The aim is a crystal among 12 crystals of space group I-4m2 whose minimum optical phonon frequency is 63.51 cm⁻¹, within 2.00 cm⁻¹. The minimum optical phonon frequency is obtained with LDA in GPAW for one candidate after another.

The mean atomic mass is already known for each candidate:

```
candidate	mean atomic mass (u)
Ga3As2P	65.0
AlGa2AsP2	50.5
MgZn2Se3	65.3
GaB2SbAs2	60.5
Si2Ge3Sn	65.5
GaIn2Sb3	110.8
Sc2SeO2	40.2
Al3SbAs2	58.8
Ga3SbAs2	80.1
Al2GaSbAs2	65.9
GaIn2SbAs2	95.2
BeCd2Te2S	86.8
```

Earlier results for crystals of space group I-4m2 show that those with a higher mean atomic mass mostly have a lower minimum optical phonon frequency. This trend guided the choice of candidates.

First, Ga3SbAs2 is calculated: 57.16 cm⁻¹. This is too low, so a crystal with a lower mean atomic mass is next: Si2Ge3Sn, at 65.5 u. It gives 59.74 cm⁻¹. By a straight line through the two latest results, the target lies near a mean atomic mass of 44.2 u. The nearest remaining candidate is Sc2SeO2, with 40.2 u, which gives 70.67 cm⁻¹. The last two results, joined by a straight line, point to a mean atomic mass of about 56.8 u. Al3SbAs2, at 58.8 u, is the closest left and gives 69.14 cm⁻¹. The result exceeds the target. MgZn2Se3, whose mean atomic mass is higher at 65.3 u, follows and gives 62.37 cm⁻¹. This crystal satisfies the target, and no further candidates are needed.